Tuning the maximum atomic spin moment of Fe2CoNi (P4/mmm) by means of the biaxial strain in the (110) plane

For Fe2CoNi (P4/mmm), we look for the biaxial strain in the (110) plane giving a maximum atomic spin moment of 2.58 μB, accepting results within 0.01 μB. The calculations use LDA (VWN) in FLEUR MaX-R8.1. All structures were first relaxed with PBEsol and then used unchanged in the calculations. The workflow supports runs at the following settings only: -4.5, -3, -1.5 and 0 %.

The first run, at -3 %, gives 2.55 μB.

The result falls short of the target. To establish the direction, a further run is made at -1.5 %, returning 2.58 μB. That is within the tolerance of the target value, and no further runs are needed.